We want to find the biaxial strain in the (001) plane at which AlF3 (ReO3 type) has an effective electron mass of 0.67 mₑ, to within 0.01 mₑ, using WC calculations in SIESTA 5.4.2. Calculations are available only at the following settings: -2, -1, 0, +1 and +2 %.

A first calculation at +1 % yields 0.59 mₑ.

That falls short of the target. To learn which direction helps, we make a second run at 0 %, which gives 0.61 mₑ.

A linear estimate from the last two points puts the target near -3.0 %, so we run at -2 %, the closest setting, and obtain 0.67 mₑ.

This is within the tolerance, so the search ends here after three runs.